Adjustment of biaxial strain in the (001) plane toward a set volume per atom for Ge2Sn3C (I-4m2)

At which biaxial strain in the (001) plane does the volume per atom of Ge2Sn3C (I-4m2) come to 26.21 Å³, within 0.03 Å³? This was answered with PBE calculations in SIESTA 5.4.2. Runs were possible only at 0, +0.75, +1.5 and +2.25 %.

At 0 %, the first run gave 25.58 Å³.
The last value came out too low. As stretching a crystal usually gives it more volume, the appropriate side was clear, and +1.5 % produced 26.00 Å³.
A linear estimate from the last two runs put the target near +2.25 %. The run at +2.25 %, the closest setting available, gave 26.19 Å³.
This was within the tolerance, and the search for 26.21 Å³ ended after three runs.